The aim is to find the pressure at which the lattice parameter b of LiGaAsCl (I2_12_12_1) reaches 5.907 Å, within 0.006 Å. This is determined by calculations with PET-MAD-S 1.6 in UPET. Runs can be performed at 0, 1.5, 3 and 6 GPa, and at no other setting.

Run 1 is made at 0 GPa and gives 5.958 Å.

It is known that pressure usually shortens the lattice parameters. As the value was too high, the search moved to 3 GPa, and the result was 5.873 Å.

Linear estimation from the last two runs places the target near 1.8 GPa. The closest available setting, 1.5 GPa, gives 5.910 Å.

This is within the tolerance, and the search was stopped after three runs.